# A screen of crystals of three elements by shear modulus

The runs below search 12 crystals of three elements for one whose shear modulus is 37 GPa, allowing 5 GPa either way. Each run covers one candidate and uses PET-OMat-S in UPET.

Previous calculations provide the mean nearest-neighbour distance of each candidate. They are summarised in the table below.

```json
[
  {"candidate": "Al3Sb2As (Imm2)", "mean nearest-neighbour distance (Å)": 2.560},
  {"candidate": "Si3Pb3N8 (R3)", "mean nearest-neighbour distance (Å)": 1.846},
  {"candidate": "Al4SbAs3 (P-43m)", "mean nearest-neighbour distance (Å)": 2.523},
  {"candidate": "Si3Ge3N8 (C2)", "mean nearest-neighbour distance (Å)": 1.773},
  {"candidate": "GaIn4As5 (Imm2)", "mean nearest-neighbour distance (Å)": 2.605},
  {"candidate": "In7As5P2 (R3m)", "mean nearest-neighbour distance (Å)": 2.636},
  {"candidate": "GdYGe2 (Amm2)", "mean nearest-neighbour distance (Å)": 2.850},
  {"candidate": "Ni6SbSe2 (I4mm)", "mean nearest-neighbour distance (Å)": 2.423},
  {"candidate": "Cu2IBr (R3m)", "mean nearest-neighbour distance (Å)": 2.521},
  {"candidate": "NaAgCl2 (R-3m)", "mean nearest-neighbour distance (Å)": 2.820},
  {"candidate": "Al2GaP3 (P3m1)", "mean nearest-neighbour distance (Å)": 2.383},
  {"candidate": "B3PN2 (I-4m2)", "mean nearest-neighbour distance (Å)": 1.674}
]
```

Among crystals of three elements, earlier results suggest that the shear modulus mostly falls as the mean nearest-neighbour distance rises. The search uses this to choose the next candidate.

Al3Sb2As is calculated first, with a result of 31 GPa. That is below the target. The next candidate therefore has a smaller mean nearest-neighbour distance: Cu2IBr, at 2.521 Å, which gives 12 GPa. Cu2IBr did not follow the rule of thumb: its result lies further from the target. The mean nearest-neighbour distance is therefore not all that matters. The search goes on. To bring the result up, the search picks a crystal with a smaller mean nearest-neighbour distance: Al2GaP3 (2.383 Å). It gives 48 GPa. By a linear estimate from the last two results, the target corresponds to a mean nearest-neighbour distance near 2.425 Å. The closest remaining candidate is Ni6SbSe2 (2.423 Å), which yields 39 GPa. This crystal fits the search, and no further candidates are needed.